### SiGe3 (P3m1): adjusting shear strain between [1-100] and [0001] to reach a set mean nearest-neighbour distance

To find the shear strain between [1-100] and [0001] at which the mean nearest-neighbour distance of SiGe3 (P3m1) comes to 2.4150 Å within 0.0004 Å, we ran PBEsol calculations in GPAW. Only the settings 0, +1.8, +3.6 and +5.4 % were available for the runs.

Starting at 0 %, we obtained 2.4232 Å. After the first run at the end of the range gave too high a value, the only settings left were on one side of it. We ran +3.6 % next. The result was 2.4176 Å. The last two runs, joined by a straight line, pointed to about +5.3 %. The next run was at +5.4 %, the nearest available setting, and gave 2.4148 Å. With that, the target was met and the search was closed.